Using LDA in SIESTA, we searched for the strain along [100] under uniaxial stress that brings the transverse strain of CoNi2Cu3Sn2 (Pm) to -0.57 %, with a tolerance of 0.10 %. Only the settings -3, -1.5, +1.5 and +3 % were available for runs, and no values between them have been computed.

At -1.5 %, the first calculation returned 0.53 %. Since a crystal that is stretched in one direction usually shrinks across it, and the value found so far was too high, the search shifted to +3 %, where the result was -0.98 %. A linear estimate from the latest two points places the target at roughly +1.8 %, and the run at the nearest setting, +1.5 %, returned -0.50 %. Since this is within the tolerance, the search was complete.